This search goes through 10 crystals of space group Cc to find one with a band gap of 2.3 eV within 0.1 eV. Candidates are calculated one by one using PBEsol in SIESTA 5.4.2. We already know the mean atomic mass of all candidates. Here it is:

```
candidate   mean atomic mass (u)
AlSbAsP                     63.7
Ga2S3                       47.1
TiAlWSn3                   102.5
AlGaTeS2                    57.7
ZrSnTeSeS2                  80.1
RuWN2                       78.2
Al2S3                       30.0
YAlGaN3                     37.9
In2S3                       65.2
WSnO5                       54.6
```

Among crystals of space group Cc, a higher mean atomic mass mostly goes with a smaller band gap, according to earlier results. That helps us decide which candidate to try. The search begins with Al2S3. Its band gap is 2.8 eV. To bring the result down, we choose YAlGaN3, whose mean atomic mass of 37.9 u is higher. Its result is 2.3 eV. With this result, the crystal we were after has been found.